Screening of films that contain selenium for a target ionisation energy

Sought: a crystal, out of 12 films that contain selenium, whose ionisation energy is within 0.05 eV of 5.98 eV. Method: PBEsol. Program: VASP 6.6.1. One candidate per run.

Earlier calculations give the following values of the mean nearest-neighbour distance for the candidates.

| candidate | crystal structure | film | mean nearest-neighbour distance (Å) |
|---|---|---|---|
| Ru2Te3Se(010) | – | 13 Å, Se at the surface | 2.5534 |
| Ta3In3Se4O8(001) | – | 8 Å, Se at the surface | 2.0780 |
| Ge4SnTe4Se(11-20) | R3m | 6.3 Å | 2.6598 |
| InSe(001) | Pnnm | 4.1 Å | 2.6542 |
| ZnCd3Se2S2(11-20) | R3m | 4.1 Å | 2.4208 |
| Cd3Se2S(10-10) | – | 11 Å, S at the surface | 2.5340 |
| BiSbTe2Se(010) | Cm | 4.2 Å | 2.7120 |
| CdSnTeSe(11-20) | R3m | 6.4 Å | 2.7234 |
| NaInSe2(11-20) | R-3m | 9.9 Å | 2.7029 |
| ZnCdSeS(11-20) | P3m1 | 8.1 Å | 2.3632 |
| Ag2Se(100) | Cmcm | 6.9 Å | 2.5381 |
| Cd2Pb3Se5(010) | C2/m | 9.0 Å | 2.8125 |

For films that contain selenium, earlier results indicate that the ionisation energy is mostly lower when the mean nearest-neighbour distance is larger. This is used to select candidates.

1. First, ZnCd3Se2S2(11-20) is calculated, giving 5.91 eV.
2. Since the result falls short of the target, the search turns to ZnCdSeS(11-20), whose mean nearest-neighbour distance is smaller, at 2.3632 Å. Its result is 5.99 eV.

This crystal satisfies the tolerance for the target value 5.98 eV, which ends the search after two runs.